**Screening films that contain hafnium for a target minimum direct gap**

The task is to pick out, among 13 films that contain hafnium, one with a minimum direct gap of 4.072 eV, within 0.100 eV. Each candidate is calculated in turn with PBEsol in the unnamed code. Previous calculations supply the starting point here, namely the mean nearest-neighbour distance of each candidate:

| candidate | crystal structure | film | mean nearest-neighbour distance (Å) |
|---|---|---|---|
| K2HfSb2S6(10-10) | P-3 | 17.6 Å | 2.6077 |
| HfGeO4(001) | I4_1/a | 10.5 Å | 1.8337 |
| Hf2Ti2TeO7(100) | – | 12 Å, Te at the surface | 1.9712 |
| ZrHfC2(10-10) | R-3m | 3.8 Å | 2.1607 |
| Ba2HfSe4(100) | I4/mmm | 7.7 Å | 2.7512 |
| SrHfO3(001) | Pnma | 5.7 Å | 2.0684 |
| MgHfIn2O6(11-20) | P-3m1 | 5.2 Å | 2.0472 |
| HfCu2Se3(110) | C2/m | 3.7 Å | 2.3462 |
| HfCdO3(11-20) | R3c | 11.0 Å | 2.0476 |
| HfNF(110) | half-Heusler | 9.1 Å | 2.1381 |
| ThHfSi2O8(100) | I-4m2 | 6.9 Å | 1.7321 |
| Y2Hf2O7(010) | C2/m | 4.7 Å | 1.9947 |
| K4HfCS6(010) | Imm2 | 5.7 Å | 2.3648 |

Earlier results for films that contain hafnium offer a useful guide: among them, a larger mean nearest-neighbour distance mostly goes with a smaller minimum direct gap. That pattern shapes the choice of which candidate to try. First in line is Ba2HfSe4(100), with a calculated minimum direct gap of 0.992 eV. That is too low, so the next candidate should have a smaller mean nearest-neighbour distance: SrHfO3(001), with 2.0684 Å. It gives 3.263 eV. On a linear estimate from the last two results, the target lies at a mean nearest-neighbour distance near 1.8252 Å. HfGeO4(001), with 1.8337 Å, is the closest of the remaining crystals and gives 3.897 eV. A straight line through the last two results puts the target at a mean nearest-neighbour distance of about 1.7689 Å. Of the crystals left, ThHfSi2O8(100) comes closest with 1.7321 Å, and it gives 4.208 eV. After four runs, the search ends without a match. Judging by the results gathered so far and the rule that steered the search, the crystal we are looking for should have its mean nearest-neighbour distance somewhere between 1.7321 Å and 1.8337 Å, yet none of the candidates still untried falls in that window. The nearest result came from ThHfSi2O8(100), at 4.208 eV.